The minimum direct gap of HfTi3O8 (P2) should come to 2.695 eV, within 0.010 eV. Calculations in VASP 6.6.1 with PBEsol show at which strain along [001] under uniaxial stress this happens. Runs are possible only at -2, -1, 0, +1 and +2 %.

We start at +2 % and get 2.639 eV. The opening run takes an extreme setting. Its value comes out too low, so only the settings on one side stay in play. Next is +1 %, which gives 2.696 eV. This meets the target of 2.695 eV within the tolerance, and the search stops.